# Which of the films with (11-20) faces that contain sulfur has the wanted electron affinity

One candidate at a time, PBEsol runs in Quantum ESPRESSO 7.5 look for a crystal among 15 films with (11-20) faces that contain sulfur with an electron affinity of 4.309 eV, within 0.040 eV. From earlier calculations, the candidates have the following band gaps:

```
candidate           crystal structure                    film  band gap (eV)
Mg3ZnS4(11-20)                   R-3m                   7.3 Å          1.686
Zn3Cd2Te2S3(11-20)                R3m                   4.1 Å          2.495
In2CS(11-20)                     P3m1                   3.8 Å          1.086
Zn4HgS5(11-20)                    R3m                   3.8 Å          2.251
Pb5Te2Se2S(11-20)                 R3m                   6.6 Å          0.506
CdPb4Te4S(11-20)                  R3m                   6.6 Å          0.227
ZnCdHgS3(11-20)                  P3m1                   6.0 Å          1.538
Zn4TeSe2S(11-20)                 P3m1                   8.0 Å          1.988
Li2In2SeS3(11-20)                   –  8 Å, Se at the surface          2.295
ScInSO(11-20)                       –   7 Å, O at the surface          1.340
Mg5TeS4(11-20)                   R-3m                   3.8 Å          1.827
Cd4HgSe4S(11-20)                  R3m                   8.6 Å          1.152
Sn2Pb3Se4S(11-20)                 R3m                   6.4 Å          0.293
Hg2TeS(11-20)                     R3m                   4.4 Å          1.248
Zn2TeS(11-20)                     R3m                   8.1 Å          1.863
```

Earlier results for films with (11-20) faces that contain sulfur show that a larger band gap mostly goes with a smaller electron affinity, which guides the choice.

1. Starting with Pb5Te2Se2S(11-20), the calculated electron affinity is 4.080 eV.
2. Since the result falls short of the target, the next candidate is chosen with a smaller band gap. This is CdPb4Te4S(11-20), with a band gap of 0.227 eV, and its calculation yields 4.306 eV.

With this result the search has found its crystal, after two runs.